Among 10 indium-doped crystals, one with a change in volume per atom of 1.4 % (tolerance 0.1 %) is sought. Candidates are calculated one after the other with PBEsol in the unnamed plane-wave code. Earlier calculations provide the distance to the site's neighbours for every candidate, as summarised below.

```json
[
  {"candidate": "TaMoN2", "crystal structure": "P-6", "defect": "In-doped, cell of 36 atoms", "mean distance to neighbours (Å)": 2.2378},
  {"candidate": "LaScPd6", "crystal structure": "P4/mmm", "defect": "In-doped, cell of 32 atoms", "mean distance to neighbours (Å)": 2.8605},
  {"candidate": "Ta2VO6", "crystal structure": "P4_2/mnm", "defect": "In-doped, cell of 36 atoms", "mean distance to neighbours (Å)": 2.1475},
  {"candidate": "PdSe2", "crystal structure": "Pa-3", "defect": "In-doped, cell of 24 atoms", "mean distance to neighbours (Å)": 2.7753},
  {"candidate": "Mg2CdHgTe4", "crystal structure": "P3m1", "defect": "In-doped, cell of 32 atoms", "mean distance to neighbours (Å)": 2.8905},
  {"candidate": "MgH2SeO5", "crystal structure": "C2/c", "defect": "In-doped, cell of 36 atoms", "mean distance to neighbours (Å)": 2.2248},
  {"candidate": "Y3SnC", "crystal structure": "Pm-3m", "defect": "In-doped, cell of 40 atoms", "mean distance to neighbours (Å)": 3.4183},
  {"candidate": "ZnHgS2", "crystal structure": "P6_3mc", "defect": "In-doped, cell of 32 atoms", "mean distance to neighbours (Å)": 2.4933},
  {"candidate": "Mg2SiO4", "crystal structure": "P-3m1", "defect": "In-doped, cell of 42 atoms", "mean distance to neighbours (Å)": 2.0425},
  {"candidate": "BiFeO3", "crystal structure": "R3c", "defect": "In-doped, cell of 40 atoms", "mean distance to neighbours (Å)": 2.1494}
]
```

In earlier results for indium-doped crystals, crystals with a larger distance to the site's neighbours were mostly found to have a smaller change in volume per atom. This is taken into account when selecting the next candidate.

A first calculation, for In-doped ZnHgS2, yields 1.0 %. That is below the target, so we choose In-doped TaMoN2, whose distance to the site's neighbours of 2.2378 Å is smaller. It gives 1.5 %. This is the crystal that was looked for, so the search ends here.